## Finding the biaxial strain in the (100) plane that gives Sn2SeS3 (Cm) a prescribed density

Calculations with r2SCAN+D3(BJ) in the unnamed code are used to determine the biaxial strain in the (100) plane at which the density of Sn2SeS3 (Cm) equals 4.78 g/cm³, within 0.01 g/cm³. It is assumed that runs are possible at -1.5, -0.75, 0, +0.75 and +1.5 % and at no other settings.

A starting value of 4.74 g/cm³ is obtained at +0.75 %. It is known that stretching a crystal usually lowers its density. With the current value too low, the setting is therefore moved to −0.75 %, and 4.83 g/cm³ is obtained.

If the last two points are joined by a straight line, the target is met at roughly +0.08 %. At 0 %, the nearest setting that can be used, the result is 4.78 g/cm³. Since this lies within the tolerance, no further run is needed.